Adjusting biaxial strain in the (001) plane to reach a chosen density in SiGeSnO6 (P1)

Task: find the biaxial strain in the (001) plane at which the density of SiGeSnO6 (P1) reached 4.09 g/cm³, within 0.01 g/cm³. Calculations were run with PBE in the unnamed code. Only the settings -4.5, -3, -1.5 and 0 % were available for runs.

A first calculation at 0 % gave 3.82 g/cm³. Since the value was too low and stretching a crystal usually lowers its density, the setting was moved to −3 %. That run gave 4.00 g/cm³. A linear estimate placed the target at about −4.5 %. The run was made at −4.5 % instead, as the nearest possible setting, and gave 4.09 g/cm³. That met the target within the tolerance. The search was closed after three runs.